**A target work function among films with (110) faces that contain silver**

Calculations with r2SCAN in VASP are run on one candidate at a time to find which of 10 films with (110) faces that contain silver has a work function of 4.45 eV, within 0.04 eV. Values of the mean nearest-neighbour distance for all candidates, taken from earlier calculations, appear in the following table.

| candidate | crystal structure | film | mean nearest-neighbour distance (Å) |
|---|---|---|---|
| ZrAg(110) | P4/nmm | 9.7 Å | 2.8604 |
| Cu2AgPt(110) | Pmm2 | 8.8 Å | 2.5880 |
| Ag5Au4(110) | I4/mmm | 12.2 Å | 2.8802 |
| LiAg(110) | – | 10 Å, Ag at the surface | 2.5990 |
| TiCu2AgW(110) | I4mm | 5.7 Å | 2.6078 |
| ScAg(110) | CsCl type | 9.6 Å | 2.8626 |
| YAg(110) | CsCl type | 12.7 Å | 3.0583 |
| CdAg(110) | CsCl type | 4.7 Å | 2.9010 |
| Al3Cu2Ag(110) | P2/m | 7.1 Å | 2.4604 |
| NiCu2Ag(110) | P4mm | 7.6 Å | 2.4433 |

Since earlier results for films with (110) faces that contain silver show that those with a larger mean nearest-neighbour distance mostly have a smaller work function, the mean nearest-neighbour distance served as a guide in choosing the next candidate. For ZrAg(110), the first crystal tried, the result is 4.17 eV. That result is too low, so the next candidate is a crystal with a smaller mean nearest-neighbour distance: TiCu2AgW(110), whose mean nearest-neighbour distance is 2.6078 Å. It gives 4.16 eV. With TiCu2AgW(110), the result moved the wrong way despite the rule of thumb, so other factors besides the mean nearest-neighbour distance play a part. The search is continued. Since the value lies below the target, the search moves to a smaller mean nearest-neighbour distance and takes Al3Cu2Ag(110) (2.4604 Å), which yields 4.46 eV. This crystal is therefore the one the search was looking for, found after three runs.